## Targeting a given ionisation energy within films that contain gallium

Target: an ionisation energy of 5.516 eV within 0.040 eV, among 13 films that contain gallium. Each candidate was calculated individually with PBE using VASP. Values of the mean nearest-neighbour distance from earlier calculations are collected below for all candidates.

| candidate | crystal structure | film | mean nearest-neighbour distance (Å) |
|---|---|---|---|
| GaInO3(100) | C2/m | 19.4 Å | 1.93 |
| Ga6As5P(010) | Cm | 18.2 Å | 2.44 |
| GaInTe2(11-20) | R-3m | 4.3 Å | 2.90 |
| GaIn2P3(100) | I-4m2 | 6.1 Å | 2.48 |
| Al2GaAs2N(100) | Imm2 | 7.6 Å | 2.08 |
| Ga4InSb2As3(010) | Imm2 | 8.5 Å | 2.55 |
| Al3GaAs3P(11-20) | R3m | 8.0 Å | 2.42 |
| Al3GaSb4(11-20) | R3m | 11.0 Å | 2.68 |
| AlGaInP3(010) | Imm2 | 4.0 Å | 2.35 |
| AlGa2Sb3(11-20) | P3m1 | 6.6 Å | 2.69 |
| Al2Ga3AsP4(100) | Imm2 | 5.9 Å | 2.37 |
| GaP(11-20) | wurtzite | 3.9 Å | 2.31 |
| GaInAs2(11-20) | R3m | 4.2 Å | 2.49 |

The choice of candidates relied on earlier results for films that contain gallium, in which the ionisation energy is mostly lower where the mean nearest-neighbour distance is larger.

First, GaInO3(100) was calculated. The result is 6.639 eV. This is above the target, so a crystal with a larger mean nearest-neighbour distance was chosen next: Ga6As5P(010), whose mean nearest-neighbour distance is 2.44 Å. It gives 4.915 eV. From a straight line through the previous two results, the target corresponds to a mean nearest-neighbour distance of about 2.26 Å. GaP(11-20), at 2.31 Å, is nearest among those left. Its result is 5.780 eV. Linear estimate: a mean nearest-neighbour distance of about 2.35 Å. Nearest remaining candidate: AlGaInP3(010), with 2.35 Å. Result: 5.514 eV. With this result within the tolerance, the search is complete. It required four runs.